## Candidate search for a given minimum direct gap among crystals that contain rubidium

11 crystals that contain rubidium are candidates. Goal: minimum direct gap 3.250 eV within 0.090 eV. The minimum direct gap of each is computed in turn with LDA in SIESTA. Volume per atom from earlier calculations, by candidate:

| candidate | structure | volume per atom (Å³) |
|---|---|---|
| Rb2NbSbO6 | Fm-3m | 12.88 |
| RbZnF3 | cubic perovskite | 13.16 |
| RbNaPb2Br6 | P4/mmm | 38.77 |
| Cs2RbTaO8 | I-42m | 16.66 |
| RbInTe2 | I4/mcm | 33.64 |
| RbBiS2 | R-3m | 27.55 |
| RbNaPb2F6 | P4/mmm | 19.56 |
| Rb2PdC2 | P-3m1 | 24.61 |
| CsRbInAgCl6 | F-43m | 26.16 |
| RbNaPb2I6 | P4/mmm | 47.16 |
| RbLiS | P4/nmm | 21.88 |

Guide for the choice: in earlier results on crystals that contain rubidium, those with a larger volume per atom mostly had a smaller minimum direct gap. RbInTe2 is calculated first: 1.171 eV. Below target. RbNaPb2F6, whose volume per atom is smaller at 19.56 Å³, gives 3.288 eV. This is the crystal that was sought. The search ends.